At which biaxial strain in the (0001) plane does the density of GeSn2Te3 (P-3m1) reach 6.541 g/cm³, give or take 0.010 g/cm³? Calculations with PBEsol in GPAW can answer that. The possible settings are -2, -1, 0, +1 and +2 %. Runs at other values are not an option.

At -2 %, the first calculation comes out at 6.744 g/cm³. Physics gives a clear hint here, since stretching a crystal usually lowers its density. As the value so far is too high, the next step is -1 %, which yields 6.670 g/cm³. The linear estimate from the last two runs is about +0.7 %. The nearest setting to that is +1 %, and the run there gives 6.535 g/cm³. With this result inside the tolerance, the search is complete after three runs.